Which of 9 crystals of space group I4/mmm has a mean nearest-neighbour distance of 3.073 Å, within 0.040 Å? The mean nearest-neighbour distance is calculated with MACE-MPA-0 in MACE 0.3.16 for one candidate at a time. Below, each candidate is listed with its mean atomic mass, which is already known.

```
candidate      mean atomic mass (u)
Sr2AlO4                       38.03
LaY3P4                        66.19
Sr2MnO4                       42.02
Y2Ga5In                       80.16
K2SrTa2O7                     53.31
Zr2Ag                         96.77
Sr4Ti2NbSnO12                 42.49
Ti2InCu                       68.52
Sr2RhO4                       48.88
```

Since earlier results for crystals of space group I4/mmm mostly pair a higher mean atomic mass with a larger mean nearest-neighbour distance, the candidates are chosen accordingly.

1. The first candidate is Sr4Ti2NbSnO12, whose mean nearest-neighbour distance comes out as 2.137 Å.
2. Too low a result calls for a higher mean atomic mass. The choice falls on Y2Ga5In, whose mean atomic mass is 80.16 u, and it gives 3.064 Å.

The result agrees with 3.073 Å within the tolerance, which identifies this crystal as the one sought.